**Finding the pressure that gives LiInH2F2 (R3m) a chosen lattice parameter a**

At which pressure does the lattice parameter a of LiInH2F2 (R3m) reach 3.7933 Å, within 0.0040 Å? This section answers the question with PBEsol calculations in VASP. The set of allowed settings is limited to 0, 2, 4, 6 and 8 GPa.

The search begins with a run at 6 GPa, which gives 3.8064 Å.
We know that pressure usually shortens the lattice parameters. With the current value too high, this points to 8 GPa as the next setting, which gives 3.7929 Å.
This is within the tolerance, so the search ends after two runs.
Between the runs, an interpolation gives about 7.94 GPa as the point where the value equals 3.7933 Å exactly.